This search looks for the strain along [110] under uniaxial stress at which the density of Zr10CrSb5 (I422) hits 7.328 g/cm³ to within 0.005 g/cm³, using revPBE as implemented in SIESTA 5.4.2. The setup allows runs at -1, 0, +1 and +2 % and at nothing in between.

A first calculation at +2 % yields 7.257 g/cm³.

Our last value was too low, and since stretching a crystal usually lowers its density, we know where to look next. The run at +1 % gives 7.293 g/cm³.

Fitting a straight line to the last two runs gives an estimate of about 0.0 %. We take 0 %, as close as we can get, and obtain 7.329 g/cm³.

That meets the target of 7.328 g/cm³ within the tolerance, so no further runs are needed.